Reaching a set maximum zone-centre phonon frequency without LO shift in Si2Ge (I-4m2) by changing the strain along [001] under uniaxial stress

The question is at which strain along [001] under uniaxial stress the maximum zone-centre phonon frequency without LO shift of Si2Ge (I-4m2) reaches 470.9 cm⁻¹, within 0.5 cm⁻¹. We answer it with PET-OMAD-S calculations in UPET 0.3.1. The settings we can actually compute are -2, -1, 0, +1 and +2 %, and no others.

Run one, at +2 %: 469.8 cm⁻¹. The first run used a setting at the end of the range. Its result was too low. Only settings on one side remain. The next run uses 0 %. It gives 473.9 cm⁻¹. A straight line through the last two runs reaches the target at about +1.5 %. The nearest available setting is +1 %, and it gives 471.0 cm⁻¹. That lands within the tolerance around the target 470.9 cm⁻¹, and we stop.

All the runs so far appear below, from first to last.

```
strain (%)  max. phonon at Γ, no LO shift (cm⁻¹)
2                                          469.8
0                                          473.9
1                                          471.0
```